We wanted to find the strain along a shortest lattice vector under uniaxial stress at which Hg6Si2O7 (single layer) had a band gap of 1.98 eV, give or take 0.01 eV. For that we ran PBE in GPAW 26.7.0. Only the settings -2.4, -1.2, 0, +1.2 and +2.4 % are admissible for the calculations.

We started at -1.2 % and got 2.06 eV. The value was above the target, but a single point did not show the direction, so we tried +1.2 % next and got 2.01 eV.

From the last two runs, a linear estimate gave about +2.6 %. We could not run exactly there, so we took +2.4 % and got 1.98 eV. This result was close enough to the target of 1.98 eV, and the search ended after three runs.